Task: find which of 10 crystals of the CsCl type has a bulk modulus of 106 GPa, within 8 GPa. The bulk modulus is calculated for one candidate at a time with rev-vdW-DF2 in CP2K 2026.2.

The table lists the volume per atom for each candidate, taken from earlier calculations.

```
candidate  volume per atom (Å³)
ScAl                       19.1
RuSi                       12.7
OsSi                       12.9
TaW                        16.8
ScPt                       17.7
ZrZn                       18.4
HfRu                       16.9
LaZn                       26.6
YZn                        22.5
ScZn                       18.5
```

Within crystals of the CsCl type, candidates with a larger volume per atom have mostly shown a lower bulk modulus in earlier results, which directs the selection.

Starting with YZn, the result is 63 GPa.

Next, with a smaller volume per atom: ScAl (19.1 Å³), giving 77 GPa.

Since the value is too low, the next candidate is ScPt, whose volume per atom is smaller (17.7 Å³). Result: 145 GPa.

The linear estimate from the last two results is a volume per atom of about 18.5 Å³. The closest candidate left is ScZn, at 18.5 Å³, which gives 77 GPa.

This is too low, so the next candidate has a smaller volume per atom: ZrZn, with 18.4 Å³. It gives 111 GPa.

This is the crystal being looked for. The search ends after five runs.